# ZrS3 (P2_1/m): setting the transverse strain by strain along [100] under uniaxial stress

The task is to find the strain along [100] under uniaxial stress at which the transverse strain of ZrS3 (P2_1/m) reaches -0.132 %, within 0.030 %. We answer this with r2SCAN+D3(BJ) calculations in the unnamed code. The available settings are -2, -1, +1 and +2 %. Nothing in between can be computed.

The first run, at +2 %, gives -0.309 %. The result so far is too low. Since a crystal that is stretched in one direction usually shrinks across it, the next run uses +1 %, which gives -0.153 %. This value is close enough to the target, and we stop after two runs.